# Search over biaxial strain in the (010) plane for a target band gap of CdSnO3 (C2/m)

Which biaxial strain in the (010) plane gives CdSnO3 (C2/m) a band gap of 0.400 eV within 0.010 eV? Calculations with LDA in CP2K answer this. Runs are restricted to -1, 0, +1 and +2 %, with no intermediate settings possible.

A first calculation at -1 % returns 0.518 eV.

Too high a value from the first run, made at the outermost setting, leaves one side to search. Running +1 % next yields 0.405 eV. That matches the target of 0.400 eV within the tolerance, and the search stops here.